The question addressed here is the biaxial strain in its plane needed for the mean nearest-neighbour distance of Ga2SeS (single layer) to reach 2.372 Å within 0.002 Å. It is answered by PET-OMAD-S+D3(BJ) calculations run in UPET. Calculations are available only at 0, +1, +2 and +3 %.

The search starts at +1 %, where the result is 2.362 Å.

It is known that stretching a crystal usually moves its atoms apart. Given a result that is too low, the search continued with +2 %, which gave 2.372 Å.

The value falls within the tolerance, which ends the search after two runs.